Searching crystals that contain indium for a specified effective hole mass

This search looks for a crystal with an effective hole mass of 1.70 mₑ, within 0.06 mₑ, among 12 crystals that contain indium. Each candidate is calculated separately with GLLB-SC as implemented in GPAW. The crystal structures had been relaxed beforehand with PBEsol.

For each candidate, the minimum direct gap from earlier calculations is given in the following table.

| candidate | structure | minimum direct gap (eV) |
|---|---|---|
| Al2Ga5InN8 | I-4m2 | 3.02 |
| LiInO2 | I4_1/amd | 4.51 |
| Al2GaInO6 | R3 | 5.48 |
| In2AsP | P3m1 | 0.67 |
| Al2InAs3 | Imm2 | 2.10 |
| AlGa2InP4 | P-4m2 | 2.40 |
| Ga5InN6 | Cm | 2.36 |
| Ga2InP3 | P3m1 | 1.87 |
| LiInTe2 | I-42d | 2.62 |
| GaIn2P3 | P3m1 | 1.32 |
| Ga2InP3 | I-4m2 | 2.18 |
| Al3Ga2InP6 | Pm | 2.61 |

Among crystals that contain indium, a larger minimum direct gap has in earlier results mostly gone with a larger effective hole mass, and the choice is made accordingly.

The first candidate is In2AsP, with a calculated effective hole mass of 0.11 mₑ. The result is too low. The next candidate therefore has a larger minimum direct gap: Al2GaInO6, at 5.48 eV, which gives 2.11 mₑ. From the last two results, a linear estimate locates the target at a minimum direct gap of about 4.49 eV. LiInO2, at 4.51 eV, is the closest candidate left and gives 0.98 mₑ. The search concludes with no crystal identified. By the guiding rule and the values obtained in three runs, the minimum direct gap of the wanted crystal should lie between 4.51 eV and 5.48 eV. Among the candidates not yet tried, none has a minimum direct gap in that range. Of the results, Al2GaInO6 came closest, at 2.11 mₑ.